Problem: which of the 10 crystals with the rock-salt structure has a minimum direct gap of 3.6 eV, to within 0.2 eV? The minimum direct gap is calculated with WC in FLEUR, one candidate at a time. Structural relaxation had been carried out beforehand with PBEsol.

Known values of mean atomic mass for the candidates:

| candidate | mean atomic mass (u) |
|---|---|
| RbBr | 83 |
| KBr | 60 |
| NaI | 75 |
| BaTe | 132 |
| GeTe | 100 |
| AlN | 20 |
| PbTe | 167 |
| NaCl | 29 |
| CaTe | 84 |
| TlF | 112 |

In earlier results for crystals with the rock-salt structure, the mean atomic mass and minimum direct gap mostly move in opposite directions, a higher mean atomic mass going with a smaller minimum direct gap. This shapes the choice.

The calculation for NaCl, taken first, gives 5.0 eV.

Since the value exceeds the target, we choose a higher mean atomic mass: KBr (60 u), which gives 4.4 eV.

A straight line through the last two results puts the target at a mean atomic mass of about 101 u. Of those left, GeTe is nearest (100 u) and gives 0.2 eV.

From the last two results, a straight line places the target at about 68 u in mean atomic mass. We take NaI (75 u) and obtain 3.6 eV.

The result agrees with the target of 3.6 eV within the tolerance, so this is the crystal sought.